The aim is to identify, among 8 elemental crystals, a crystal whose elastic constant C33 is 94 GPa within 3 GPa. Calculations with PBE in GPAW 26.7.0 are performed on one candidate at a time. Previous calculations have established the mean nearest-neighbour distance of each candidate, and these values are summarized in the table.

```
candidate  structure  mean nearest-neighbour distance (Å)
Au               hcp                               2.9238
Se            P3_121                               2.4066
S             P3_221                               2.0806
Ge          P4_32_12                               2.5225
Te            P3_221                               2.8840
Na            I4/mmm                               3.6370
Cd              R-3m                               3.0148
Ca          P6_3/mmc                               3.9054
```

For elemental crystals, the elastic constant C33 has been found in most cases to decrease as the mean nearest-neighbour distance increases, which informs the selection of the next candidate. The initial candidate, Ca, gives a value of 40 GPa. Because this value is below the target, the next calculation concerns Cd, whose mean nearest-neighbour distance is smaller, at 3.0148 Å. It returns 32 GPa. Against the expectation from the rule of thumb, Cd gives a value further from the target. The mean nearest-neighbour distance is therefore not the sole factor, and the search proceeds. Since the value falls short of the target, the search turns to a crystal with a smaller mean nearest-neighbour distance, namely Se (2.4066 Å). The result is 73 GPa. A straight line through the last two results places the target at a mean nearest-neighbour distance of about 2.0951 Å. Among the remaining candidates, S comes nearest, with 2.0806 Å, and gives 96 GPa. This crystal is therefore the one sought, and the search concludes.